Which strain along [001] under uniaxial stress gives ZrTiN2 (P4/mmm) the wanted density

At which strain along [001] under uniaxial stress does the density of ZrTiN2 (P4/mmm) reach 6.299 g/cm³, within 0.009 g/cm³? We answer this with PBE calculations in CP2K 2026.2. For this question, the workflow performs runs at -1.5, 0, +1.5 and +3 % and at no intermediate setting.

The search begins at 0 %, with a result of 6.247 g/cm³.

The value so far is too low. Since stretching a crystal usually lowers its density, the search moves to −1.5 %, which gives 6.305 g/cm³.

That is within the tolerance, which ends the search after two runs.